The aim here is to find the strain along [110] under uniaxial stress at which ScInN2 (P4/mmm) has a volume per atom of 11.890 Å³, to within 0.005 Å³, using PBEsol in VASP. The choice is restricted to the settings -1, -0.5, 0, +0.5 and +1 %, since runs are possible at these values only.

At 0 %, the starting point, the result is 11.940 Å³. So far the value is too high. Since stretching a crystal usually gives it more volume, the next run moves to the side that this points to, with −0.5 %, and gives 11.914 Å³. From a linear estimate based on the last two runs, the target lies at about −0.96 %. Running at −1 %, the nearest available setting, yields 11.889 Å³. The result falls within the tolerance, which completes the search in three runs.